The aim was to find which of 8 crystals of space group P2_1/c had a band gap of 3.658 eV, within 0.200 eV. The band gap was calculated for one candidate at a time with HSE06 in the unnamed plane-wave code. The following table lists the mean atomic mass of each candidate, which was known before any calculation.

\begin{tabular}{lr}
\hline
candidate & mean atomic mass (u) \\
\hline
ScTaPb2O6 & 74 \\
ZrO2 & 41 \\
PdIrGe2 & 111 \\
HfO2 & 70 \\
Al4RuOs & 67 \\
LaAs2 & 96 \\
Ag2SO3 & 49 \\
Al2AuPt & 112 \\
\hline
\end{tabular}

Earlier results for crystals of space group P2_1/c showed that those with a higher mean atomic mass mostly had a smaller band gap. This guided the choice of candidates.

The search started from ZrO2, which gave 5.294 eV. Being too high, this pointed to a crystal with a higher mean atomic mass. The choice was Al4RuOs, with 67 u, and it gave 0.000 eV. The straight line through the two latest results met the target at a mean atomic mass of about 49 u, and Ag2SO3, at 49 u, was the nearest candidate left. It gave 3.764 eV. This crystal met the target of 3.658 eV and was therefore the one sought.